# Screening of crystals of space group R-3m for a specified Debye temperature

Among 11 crystals of space group R-3m, the crystal with a Debye temperature of 247 K, within 10 K, was searched for by calculating candidates individually with r2SCAN in the unnamed plane-wave code. Prior calculations have established the mean nearest-neighbour distance of all the candidates, and we summarise them as follows.

| candidate | mean nearest-neighbour distance (Å) |
|---|---|
| Gd2C | 2.50 |
| Ti2Ni3S2 | 2.28 |
| GeSn4Te5 | 3.13 |
| Ca3La3CdPb | 3.54 |
| La4Zr3HfO14 | 2.16 |
| Ta2Nb3 | 2.82 |
| RbKSn2O3 | 2.32 |
| SiSn | 2.55 |
| Cu4GeTe5 | 2.75 |
| LiCoIrSi | 2.36 |
| Nb2W3 | 2.76 |

Earlier data for crystals of space group R-3m suggest that the mean nearest-neighbour distance and the Debye temperature vary in opposite directions: where the mean nearest-neighbour distance is larger, the Debye temperature is mostly lower. The choice of candidates followed this pattern.

RbKSn2O3 was calculated first, with a Debye temperature of 274 K. With the result above the target, the search moved to LiCoIrSi, whose mean nearest-neighbour distance is larger at 2.36 Å, and obtained 514 K. The calculation for LiCoIrSi moved the result in the wrong direction, showing that other factors besides the mean nearest-neighbour distance play a part. The search went on. Since the value was too high, GeSn4Te5 was calculated next, its mean nearest-neighbour distance of 3.13 Å being larger. The result was 238 K. As the value lies within the tolerance, this is the crystal sought, found after three runs.